This section determines the strain along [110] under uniaxial stress for which the volume per atom of CsClO4 (F-43m) is 21.059 Å³ within 0.005 Å³. All runs use MACE-MPA-0+D3(BJ) in MACE 0.3.16. Runs are available at -1, -0.5, 0, +0.5 and +1 % and at no intermediate or further settings.

The run at 0 % is the first and gives 21.049 Å³. The result so far is too low. Since stretching a crystal usually gives it more volume, the next run used +1 %, which gave 21.098 Å³. With the target between the results at 0 % and +1 %, a run at +0.5 % is made next and gives 21.076 Å³. Neither 0 % nor +0.5 % gives a result within the tolerance, although 21.059 Å³ lies between the two, and no setting lies between them. Of the two, 0 % is closer, with 21.049 Å³. A linear estimate puts the target at about +0.19 %.

The table below records each of the runs described above in the sequence in which they were carried out.

```
strain (%)  volume per atom (Å³)
0                         21.049
1                         21.098
0.5                       21.076
```